Using UPET 0.3.1 with PET-MAD-S 1.6, a series of runs for Hf4Co4Si7 (I4/mmm) was made to locate the biaxial strain in the (001) plane that gives a volume per atom of 13.539 Å³ to within 0.040 Å³. Runs are restricted to -3, -2, -1 and 0 %.

Starting at −2 %, the calculation yields 13.219 Å³. It is known that stretching a crystal usually gives it more volume. With the current value too low, 0 % is chosen next and yields 13.623 Å³. Somewhere between −2 % and 0 % the target must be reached, and a run at −1 % gives 13.419 Å³. Between the adjacent settings −1 % and 0 % the results enclose 13.539 Å³ without either lying within the tolerance. A linear estimate between them gives about −0.4 %. The closest of the computed results is 13.623 Å³, obtained for 0 %.